Calculations with PBEsol in GPAW are used to determine the thickness of a film with (010) faces at which MoSi2C3 (Imm2) has a density of states near the Fermi level of 0.150 states/eV per atom, within 0.010 states/eV per atom. Because the runs were restricted to 4.8, 9.6, 14.4 and 19.2 Å, intermediate settings are not considered here.

The first run, at 14.4 Å, gives 0.389 states/eV per atom.

Too high a value after one run leaves the direction open, so 4.8 Å is tried next and gives 0.156 states/eV per atom. The result is close enough to the target value of 0.150 states/eV per atom, so the search ends after two runs.